**Finding the biaxial strain in the (001) plane that gives TaC (rock salt) a wanted electron–phonon coupling constant**

We want the electron–phonon coupling constant of TaC (rock salt) to be 1.059, within 0.010, and vary the biaxial strain in the (001) plane to get there. The calculations use r2SCAN in the unnamed plane-wave code. The available settings are -0.8, 0, +0.8 and +1.6 %. Runs at other values are not possible.

Run 1 is at +1.6 %. It gives 1.193. First run: extreme setting, value too high. Only the settings on one side remain, so 0 % comes next. Result: 0.978. A straight line through the last two runs reaches the target at about +0.60 %. The nearest available setting is +0.8 %, which gives 1.056. This is within the tolerance, so the search stops here.

Below is the full list of runs, in the same order as they were made.

```
strain (%)  electron–phonon coupling λ
1.6                              1.193
0                                0.978
0.8                              1.056
```